Which of 8 crystals of space group I4/mmm has a Young's modulus of 29.26 GPa, within 6.00 GPa? This is answered by calculating the Young's modulus of one candidate at a time, with SevenNet-l3i5+D3(BJ) in SevenNet.

The table below lists the volume per atom of each candidate, taken from earlier calculations.

<table>
<tr><th>candidate</th><th>volume per atom (Å³)</th></tr>
<tr><td>HgCl</td><td>28.0</td></tr>
<tr><td>Zr2N2O</td><td>18.1</td></tr>
<tr><td>HgBr</td><td>30.7</td></tr>
<tr><td>Li2MgSb2O7</td><td>11.5</td></tr>
<tr><td>Na4Li2CdBr8</td><td>25.4</td></tr>
<tr><td>HgF</td><td>18.8</td></tr>
<tr><td>Cd3Br4F2</td><td>30.8</td></tr>
<tr><td>Zr4HfO10</td><td>11.1</td></tr>
</table>

Among crystals of space group I4/mmm, earlier results suggest that the Young's modulus mostly falls as the volume per atom rises. The search uses this to choose the next candidate.

For the first candidate, HgCl, the calculation gives 19.75 GPa. To bring the result up, the search picks a crystal with a smaller volume per atom: Na4Li2CdBr8 (25.4 Å³). It gives 29.99 GPa. This is the crystal that was looked for, found after two runs.